Finding the biaxial strain in the (010) plane that gives Sc2PBr2Cl (Pmmm) the right density

The aim here is to find the biaxial strain in the (010) plane at which the density of Sc2PBr2Cl (Pmmm) reaches 3.633 g/cm³, within 0.010 g/cm³. Calculations with PBE in VASP provide the answer. Because runs can only be performed at -2, -1, 0, +1 and +2 %, the question comes down to choosing among these settings.

At +2 %, the opening run comes out at 3.396 g/cm³. It is known that stretching a crystal usually lowers its density. Since the value found so far is too low, the search shifts accordingly to +1 %, where the result is 3.454 g/cm³.

A linear estimate from the last two runs points to roughly -2.1 %, so the next run uses the nearest available setting, -2 %, and yields 3.639 g/cm³. This result is close enough to the target of 3.633 g/cm³, and the search stops.